# Finding the biaxial strain in the (0001) plane that gives Co2Ir (P-3m1) a target density

At which biaxial strain in the (0001) plane does the density of Co2Ir (P-3m1) come to 13.998 g/cm³, within 0.020 g/cm³? Calculations with SevenNet-l3i5 in SevenNet 0.13.0 answer the question. Runs exist only at the following settings: -0.8, 0, +0.8 and +1.6 %.

We start at 0 % and obtain 13.864 g/cm³.

The value so far is too low. Since stretching a crystal usually lowers its density, the search moves to −0.8 %, which gives 13.994 g/cm³. This lies within the tolerance, so the search stops.